We searched for the biaxial strain in the (0001) plane that gave Mo2SeS3 (P-3m1) a band gap of 0.452 eV, within 0.007 eV. The calculations used LDA in ABINIT 10.8.3. We did not relax the structures here. That had been done earlier with PBE+D3(BJ). The answer had to come from runs at 0, +1, +2 and +3 %. Those were the only settings allowed.

The search began at +3 %, which gave 0.335 eV. The first run sat at the edge of the available settings, and its value came out too low. That left one side to search. +2 % came next and gave 0.438 eV. Still short of the target, but in the right direction. We continued to 0 %, which gave 0.475 eV. Fitting a straight line to the last two points gave about +1.2 %. At +1 %, the nearest available setting, the value was 0.456 eV. This was within the tolerance. The search stopped.